Question: at which pressure does the band gap of H3C5 (P2_1/c) reach 2.35 eV, within 0.02 eV? Answered by calculations with r2SCAN+rVV10 in VASP 6.6.1. Geometries come from an earlier relaxation with HSE06+D3. Runs can be set up at 0, 2, 4 and 6 GPa. Intermediate settings are not possible.

Initial setting 6 GPa. Result: 2.21 eV. The starting setting was the end of the available range, and its value was too low. The search can move in one direction only. Next: 2 GPa, giving 2.49 eV. A linear estimate gives about 4.0 GPa. Run at 4 GPa, nearest possible: 2.35 eV. That meets the target 2.35 eV within tolerance. Search stopped after three runs.